One at a time, candidates from 14 crystals of space group Pm-3m that contain sulfur are calculated with PBE in VASP until one shows a density of 3.086 g/cm³, within 0.200 g/cm³.

For all candidates, the mean atomic mass is known beforehand. It is listed below.

\begin{tabular}{lr}
\hline
candidate & mean atomic mass (u) \\
\hline
Y4PS3 & 60 \\
MgZn3S4 & 44 \\
Na3SI & 46 \\
La4Se3S & 103 \\
Sn3PbS4 & 86 \\
Pb4TeS3 & 132 \\
Ag3SI & 97 \\
Pb4SeS3 & 125 \\
Sr4SO3 & 54 \\
Mg3PbS4 & 51 \\
CaSn3S4 & 66 \\
Mg3ZnS4 & 33 \\
Cd4SeS3 & 78 \\
Ca3GeS & 45 \\
\hline
\end{tabular}

The choice of candidates rests on earlier results for crystals of space group Pm-3m that contain sulfur: in these, a higher mean atomic mass usually comes with a higher density.

The search starts with Sn3PbS4, which gives 5.619 g/cm³. Since the value is too high, Mg3ZnS4 is chosen next for its lower mean atomic mass of 33 u. It yields 3.156 g/cm³. With this result the search is complete after two runs, and this crystal is the one sought.